Calculations with PBE in GPAW are used to find the biaxial strain in the (11-20) plane at which the volume per atom of PbSb2O6 (P-31m) comes to 15.160 Å³, allowing a deviation of 0.010 Å³. Only the settings 0, +0.5, +1 and +1.5 % are accessible to calculation.

Starting at +1.5 %, one obtains 15.444 Å³.

The next run uses +0.5 % and gives 15.253 Å³. This setting was chosen because the value so far was too high, and stretching a crystal usually gives it more volume.

A straight line through the last two runs reaches the target at about +0.01 %. The nearest available setting is 0 %, which gives 15.157 Å³.

This value lies within the tolerance, so no further runs are needed.